# On the pressure at which TiAl (P4/mmm) attains a set basal-plane Drude plasma energy

The search concerns TiAl (P4/mmm): which pressure gives a basal-plane Drude plasma energy of 5.062 eV, within 0.010 eV? It is carried out with PBE in VASP 6.6.1. Calculations are possible at 0, 1.5, 3 and 6 GPa and at no other setting.

The first run is made at 0 GPa. Result: 4.956 eV. The result from the first run, made at one end of the settings, is too low. The search is thus confined to one side, and 3 GPa follows. The value obtained is 5.056 eV. The target of 5.062 eV is met within the tolerance. The search is complete after two runs.